CaFeSO (Cmc2_1): the pressure that gives a chosen lattice parameter b

The lattice parameter b of CaFeSO (Cmc2_1) is to be brought to 6.35 Å, within 0.01 Å, by choosing the pressure. The calculations use VASP with PBE. Calculations can be done at 0, 2, 4 and 8 GPa and at no other setting.

At 0 GPa, the first run gives 6.52 Å. It is known that pressure usually shortens the lattice parameters. With the current value too high, the search continues at 4 GPa, which yields 6.42 Å. The last two runs, joined by a straight line, point to about 6.8 GPa. At 8 GPa, the nearest setting available, the result is 6.35 Å. The result lies close enough to 6.35 Å, so the search stops after three runs.